Using r2SCAN in the unnamed code, we look for the biaxial strain in the (100) plane at which the static permittivity of ThCN (C2/m) equals 19.9 to within 0.1. Only the settings -2, -1, 0, +1 and +2 % can be computed, and the search is restricted to these values.

Our starting point is -1 %, which gives 19.2.

This is too low, and one run does not tell us which way to go, so a second run is made at +1 %. It gives 19.9. That is close enough to the target of 19.9, and the search stops after two runs.